# Biaxial strain in the (010) plane needed for a given strain normal to the plane in Ni2Pd (C2/c)

This entry records a search for the biaxial strain in the (010) plane at which Ni2Pd (C2/c) attains a strain normal to the plane of −1.0 % to within 0.1 %, using PBEsol in Quantum ESPRESSO. For this question the available runs cover -1.6, -0.8, +0.8 and +1.6 % only.

The search begins at −0.8 %, where the result is 0.7 %. Given that a crystal that is stretched in a plane usually gets thinner across it, a result that is too high calls for a move toward +1.6 %. The run there gives −1.2 %. The results at −0.8 % and +1.6 % enclose the target. The run at +0.8 %, which lies between them, comes out at −0.7 %. Although +0.8 % and +1.6 % are adjacent settings whose results enclose the target of −1.0 %, neither falls within the tolerance, so the search finds no match. Of the two, +1.6 % comes closest at −1.2 %. A linear interpolation between them suggests the target would be reached near +1.28 %.